**Finding a crystal with a set maximum atomic spin moment among films that contain palladium**

Here the question was which of 8 films that contain palladium reaches a maximum atomic spin moment of 1.96 μB, to within 0.09 μB. The candidates were done one after another with LDA in SIESTA 5.4.2. The crystal structures themselves had been relaxed beforehand with a different method, PBE. Previous calculations provide the density of states near the Fermi level of all candidates, as follows:

```
candidate     crystal structure                    film  DOS within 0.2 eV of the Fermi level (states/eV per atom)
FePd(11-20)                R-3m                   6.8 Å                                                        1.1
Ni2Pd(101)               I4/mmm                  10.3 Å                                                        1.9
Fe6CoPd(010)                  –  8 Å, Pd at the surface                                                        1.0
MnZnPd4(010)             P2_1/m                   4.1 Å                                                        0.4
NiPd5(10-10)              P-3m1                   9.6 Å                                                        2.0
CoPd(11-20)                R-3m                   5.4 Å                                                        1.4
Co2Pd(11-20)          CdI2 type                   6.6 Å                                                        1.1
Fe2CoPd(110)             P4/mmm                   7.8 Å                                                        0.9
```

For films that contain palladium, earlier results suggest a trend: the density of states near the Fermi level and the maximum atomic spin moment tend to move in opposite directions, so those with a higher density of states near the Fermi level mostly have a smaller maximum atomic spin moment. This guides which one to pick.

I started with Fe2CoPd(110), which gives 3.01 μB.

This is more than the target, which points toward a higher density of states near the Fermi level. CoPd(11-20), with 1.4 states/eV per atom, gives 2.04 μB.

That is close enough to 1.96 μB, so the search stops with this crystal.